Finding a crystal with a chosen minimum direct gap among crystals that contain cadmium

In this exercise we search among 10 crystals that contain cadmium for one whose minimum direct gap is 0.89 eV within 0.09 eV. Each candidate is calculated in turn with PBE in GPAW. Before any calculation, the mean atomic mass of all candidates is known. It is listed below.

| candidate | mean atomic mass (u) |
|---|---|
| CaCdF4 (Pmmn) | 38.1 |
| MgZn3Cd2O6 (R3) | 45.1 |
| ZnCdGe2O6 (R3) | 41.9 |
| ZnCdGe2O4 (Pm) | 48.4 |
| Sc4ZnCdO8 (F-43m) | 34.7 |
| ZnCd3Se4 (P3m1) | 89.8 |
| ZnCdH4 (Cmmm) | 30.3 |
| Cd2SeS (P6_3mc) | 84.0 |
| MgZn2CdO4 (P-42m) | 41.4 |
| TiCdSi2O7 (C2) | 29.9 |

For crystals that contain cadmium, earlier results indicate that mean atomic mass and minimum direct gap mostly run against each other. A higher mean atomic mass tends to mean a smaller value of minimum direct gap, and we let this steer the search. Beginning with Sc4ZnCdO8, we find 2.97 eV. This is too high, so we turn to a crystal with a higher mean atomic mass: Cd2SeS, whose mean atomic mass is 84.0 u. It gives 0.66 eV. The value lies below the target, so the next candidate should have a lower mean atomic mass. We take ZnCdGe2O4, with 48.4 u, and obtain 0.90 eV. This time we obtain 0.90 eV for ZnCdGe2O4, which meets the target after three runs.